Problem: which of 11 films with (10-10) faces has an electron affinity of 4.49 eV, within 0.05 eV? We calculate the electron affinity one candidate at a time, with r2SCAN in GPAW.

Before starting, we collect the band gap of each candidate. These results come from earlier calculations and appear in the table below.

| candidate | crystal structure | film | band gap (eV) |
|---|---|---|---|
| CdPbSe2(10-10) | P6_3mc | 11.0 Å | 1.68 |
| KAlMo2O8(10-10) | P-3m1 | 4.9 Å | 0.53 |
| BP(10-10) | wurtzite | 8.3 Å | 0.89 |
| InAs(10-10) | wurtzite | 3.7 Å | 1.71 |
| Cs3BrCl2(10-10) | P-3m1 | 8.6 Å | 4.19 |
| HgS(10-10) | wurtzite | 7.2 Å | 0.95 |
| CdTe(10-10) | wurtzite | 15.9 Å | 1.55 |
| KSnAs(10-10) | P6_3mc | 3.6 Å | 0.70 |
| Ge3Sn(10-10) | P-3m1 | 3.6 Å, H-capped | 1.39 |
| Ga6SbAs5(10-10) | P31m | 6.1 Å | 0.97 |
| GaSb(10-10) | wurtzite | 11.2 Å | 0.67 |

Among films with (10-10) faces, a larger band gap mostly goes with a smaller electron affinity. This is known from earlier results. It helps us choose the next candidate.

The first candidate is CdPbSe2(10-10). Its electron affinity comes out as 3.85 eV.

That value is too low. A smaller band gap should help, so we try Ga6SbAs5(10-10) (0.97 eV). The result is 4.46 eV.

The result agrees with the target 4.49 eV within the tolerance. The search ends with this crystal after two runs.